### On the biaxial strain in the (11-20) plane required for a given maximum zone-centre phonon frequency without LO shift in GaAlSb2 (P3m1)

Using MACE and MACE-MPA-0, a series of runs was performed on GaAlSb2 (P3m1) to locate the biaxial strain in the (11-20) plane at which its maximum zone-centre phonon frequency without LO shift equals 287 cm⁻¹ within 1 cm⁻¹. The available settings are limited to -1, 0, +1 and +2 %.

The value obtained at 0 %, the starting point, is 279 cm⁻¹. The value is too low. To establish which way to move, a further run is made at +2 %, with the result 269 cm⁻¹. A straight line through the last two runs reaches the target at about −1.6 %. The nearest available setting, −1 %, gives 287 cm⁻¹. The result is within the tolerance, so no further runs are needed. The search required three runs in total.

The following table gives all runs described above, in the order in which they were made.

| strain (%) | max. phonon at Γ, no LO shift (cm⁻¹) |
|---|---|
| 0 | 279 |
| 2 | 269 |
| −1 | 287 |